Tuning the volume per atom of BP (zinc blende) by biaxial strain in the (001) plane

The aim here is a volume per atom of 12.00 Å³ for BP (zinc blende), accurate to 0.02 Å³, and the setting to vary is the biaxial strain in the (001) plane. All runs use PET-OMat-S in UPET 0.3.1. It is worth stating the constraint explicitly: the only settings available for runs are 0, +0.75, +1.5 and +2.25 %.

At 0 %, the starting point, the result is 11.74 Å³.

The value so far is too low. Since stretching a crystal usually gives it more volume, the next setting should lie on the side this indicates, and so we take +0.75 %, which gives 11.88 Å³.

Treating the last two runs as lying on a straight line, the target falls at about +1.39 %. At +1.5 %, the nearest available setting, we find 12.01 Å³.

That meets the tolerance, and we can stop after three runs.